Search among 12 crystals that contain gallium for a bulk modulus of 48.2 GPa, tolerance 6.0 GPa. Method: MACE-MPA-0+D3(BJ) in MACE 0.3.16, one candidate per run. From earlier calculations, the formation energy of every candidate is known. It is listed below.

```
candidate            formation energy (eV/atom)
Sc2GaInO6 (P-6m2)                         -2.76
AlGa4Sb5 (I-4m2)                          -0.11
LaGaB2O6 (R3)                             -2.76
GaIn3Bi2As2 (P-4m2)                       -0.03
GaInTe2 (R3m)                             -0.31
AlGaS3 (R32)                              -0.89
AlGaCu2O4 (C2/m)                          -1.84
Zn2AlGa2InO8 (C2/m)                       -2.10
Ga3In5Te8 (P3m1)                          -0.29
MgAl3GaCdO8 (R3m)                         -2.70
Al2GaInSb4 (Pmm2)                         -0.08
GaInSeS (P-6m2)                           -0.56
```

Earlier results for crystals that contain gallium show that a higher formation energy mostly goes with a lower bulk modulus. This guides the choice.

First candidate: Zn2AlGa2InO8. Its bulk modulus is 169.9 GPa. The result is above target. We move to a higher formation energy and pick Al2GaInSb4 (-0.08 eV/atom). Result: 54.5 GPa. Above target. Next candidate: GaIn3Bi2As2, whose formation energy is higher at -0.03 eV/atom. Result: 50.0 GPa. That matches the target of 48.2 GPa. This is the crystal sought.